To identify which of 12 crystals of three elements has a volume per atom of 17.1 Å³ within 0.7 Å³, we compute the volume per atom of individual candidates sequentially with rev-vdW-DF2 in VASP 6.6.1. Known values of mean atomic mass for the candidates are given below.

| candidate | structure | mean atomic mass (u) |
|---|---|---|
| HfTiS4 | P-3m1 | 59.1 |
| HgZnTe2 | Pmn2_1 | 130.3 |
| MoTeS | P3m1 | 85.2 |
| ScBSb2 | Pmma | 74.8 |
| Zn2PBr | P3m1 | 60.4 |
| GeIBr | P3m1 | 93.1 |
| GePb7O8 | Cm | 103.2 |
| Zr2Te5S | Pm | 106.6 |
| Ga2AsN | Cm | 57.1 |
| MnPbCl6 | R3 | 59.4 |
| CdPbSe2 | P-6m2 | 119.4 |
| VMoS4 | P-6m2 | 45.9 |

As earlier results for crystals of three elements show, candidates whose mean atomic mass is higher usually have a volume per atom that is larger as well. The search is steered by this trend.

For the first candidate, GeIBr, the calculation yields 32.4 Å³. This result is too high, so a crystal with a lower mean atomic mass is chosen next: VMoS4, with a mean atomic mass of 45.9 u. It gives 17.5 Å³. This crystal is therefore the one sought, and the search ends after two runs.